A search among crystals with the cubic perovskite structure for a given mean nearest-neighbour distance

We look for a crystal among 14 crystals with the cubic perovskite structure whose mean nearest-neighbour distance is 3.182 Å, to within 0.050 Å. Each candidate is calculated in turn with MACE-MPA-0, using MACE.

Known values of the mean atomic mass for the candidates are collected in this table.

| candidate | mean atomic mass (u) |
|---|---|
| AlInO3 | 37.96 |
| YGaO3 | 41.33 |
| SrVO3 | 37.31 |
| BaNbO3 | 55.65 |
| AlSbO3 | 39.35 |
| SrSnO3 | 50.87 |
| MnTlF3 | 63.26 |
| SrZrO3 | 45.37 |
| AgNbO3 | 49.75 |
| NdGaO3 | 52.39 |
| CsSnI3 | 126.46 |
| YAlO3 | 32.78 |
| YBO3 | 29.54 |
| CsSnBr3 | 98.27 |

In earlier results for crystals with the cubic perovskite structure, crystals with a higher mean atomic mass were mostly found to have a larger mean nearest-neighbour distance. This is taken into account when selecting the next candidate.

A first calculation, for YGaO3, yields 2.080 Å. This is too low, so a crystal with a higher mean atomic mass is next: CsSnBr3, whose mean atomic mass is 98.27 u. It gives 3.186 Å. The search is complete after two runs, with this crystal as the result.